# Finding a crystal with a chosen volume per atom among crystals that contain arsenic

The task is to find a crystal with a volume per atom of 22.90 Å³ among 11 crystals that contain arsenic. A result within 0.30 Å³ counts. We run PET-OMat-S+D3(BJ) in UPET, one candidate at a time.

The table below lists the mean atomic mass of each candidate. These values are already known.

| candidate | structure | mean atomic mass (u) |
|---|---|---|
| Bi2SbAsS4I4 | Pm | 104.21 |
| Al7Sb3As3P | P1 | 57.85 |
| Al2Ga5InAs8 | Cm | 69.80 |
| GaIn5As5P | P3m1 | 87.45 |
| In5As2P3 | R3m | 81.69 |
| Ga3InAs4 | Cm | 77.96 |
| Al2Ga3As5 | Imm2 | 63.77 |
| Ga4InAs2P3 | P1 | 63.65 |
| Ga2In2Sb3As | Cm | 101.16 |
| LiZnAs | half-Heusler | 49.08 |
| GaIn3As4 | P-43m | 89.23 |

In earlier results for crystals that contain arsenic, mean atomic mass and volume per atom mostly rise together. So we pick candidates by their mean atomic mass.

The first candidate is Ga2In2Sb3As. Its volume per atom comes out at 30.19 Å³. Since the value exceeds the target, the next candidate should have a lower mean atomic mass. This is Al2Ga3As5, at 63.77 u, which yields 22.87 Å³. This is close enough. Al2Ga3As5, with 22.87 Å³, meets the target. We needed two runs.